### How to pick, from crystals that contain selenium, a crystal with a given minimum direct gap

In this example we have 11 crystals that contain selenium and want to find one whose minimum direct gap is 4.127 eV, within 0.080 eV. The minimum direct gap is calculated for one candidate at a time, using r2SCAN+rVV10 in the unnamed code.

For each candidate we also know the mean nearest-neighbour distance from previous calculations. These values are collected in the following table.

\begin{tabular}{lrr}
\hline
candidate & structure & mean nearest-neighbour distance (Å) \\
\hline
In2Se3 & Pnma & 2.5933 \\
Cd2TeSe & P3m1 & 2.6892 \\
ZnSnPbSe4 & I-4 & 2.5560 \\
WMoSeS3 & Pm & 2.4239 \\
BiSb3Te2Se4 & Cm & 2.8888 \\
Mg5TeSe3S & Imm2 & 2.5622 \\
Ge2Sb4Te7Se & Cm & 2.9431 \\
SrSeO3 & P2\_1/m & 1.8817 \\
In4Se3S3 & P2/m & 2.6161 \\
TaCu3Se4 & P-43m & 2.4369 \\
HgSe & P3\_221 & 2.5240 \\
\hline
\end{tabular}

A helpful pattern comes from earlier results for crystals that contain selenium: when the mean nearest-neighbour distance is larger, the minimum direct gap is mostly smaller. We use this to decide where to look.

Our first choice is In4Se3S3. Its minimum direct gap turns out to be 0.728 eV. To bring the value up toward the target, we pick a crystal with a smaller mean nearest-neighbour distance, namely SrSeO3 with 1.8817 Å. It yields 4.171 eV. That is close enough to 4.127 eV, which makes this crystal the one we wanted. We needed two runs to find it.